The question is which pressure brings the density of In3Sb2As (Imm2) to 6.01 g/cm³, within 0.04 g/cm³. Calculations with PBEsol in VASP answer it. Runs are available only at 0, 1, 2 and 4 GPa.

The first run, at 0 GPa, gives 5.66 g/cm³. The value is too low. Since pressure raises the density, the next setting is 2 GPa, which gives 5.89 g/cm³. From a straight line through the two latest results, the target is expected near 3.0 GPa. At 4 GPa, the nearest setting available, the result is 6.09 g/cm³. The search stops with no accepted setting. The results for 2 GPa and 4 GPa, which are neighbouring settings, enclose the target of 6.01 g/cm³, but both miss the tolerance. 4 GPa gives the nearest value, 6.09 g/cm³. A linear estimate places the target near 3.2 GPa.

The following table lists each of the runs above in the order in which they were carried out.

```
pressure (GPa)  density (g/cm³)
0                          5.66
2                          5.89
4                          6.09
```